Among 12 crystals that contain indium, I looked for one with an effective electron mass of 0.267 mₑ within 0.007 mₑ, calculating the effective electron mass with PBE in the unnamed plane-wave code for one candidate at a time.

The minimum direct gap of every candidate is known from earlier calculations and is given in the following table.

| candidate | minimum direct gap (eV) |
|---|---|
| Sc3InN4 (Pm-3m) | 0.745 |
| AlGa4InN6 (Cm) | 1.531 |
| InGaZnO4 (R3m) | 1.113 |
| CuInS2 (P6_3/mmc) | 0.952 |
| ScAl2InN4 (P3m1) | 1.619 |
| GaIn2P3 (Cm) | 0.660 |
| AlInSiGeO7 (P1) | 2.906 |
| GaInSiGeO7 (P1) | 2.608 |
| ScAlIn2N4 (P-42m) | 1.526 |
| In2HgS4 (P-42m) | 1.040 |
| BaSrIn2O5 (Cc) | 1.034 |
| YInO3 (R32) | 2.721 |

Among crystals that contain indium, a larger minimum direct gap has in earlier calculations mostly gone together with a larger effective electron mass, and I relied on this to choose the next candidate.

I began with ScAlIn2N4 and found an effective electron mass of 0.219 mₑ. The result lies below the target, which calls for a larger minimum direct gap. I took ScAl2InN4, at 1.619 eV, and its calculation gave 0.266 mₑ. With this result inside the tolerance, I identified this crystal as the one sought.